The pressure at which the lattice parameter a of YRe2SiC (Cmcm) attains 3.936 Å, to within 0.003 Å, is to be determined. For this purpose, calculations are carried out with PBE using VASP. The settings open to calculation are restricted to 0, 2, 4 and 8 GPa.

The search is begun at 0 GPa, where 3.952 Å is obtained.
The value obtained so far is too high. Since pressure usually shortens the lattice parameters, the next run is made at 2 GPa, which gives 3.936 Å.
With this result the target of 3.936 Å is reached within the tolerance, and the search is ended.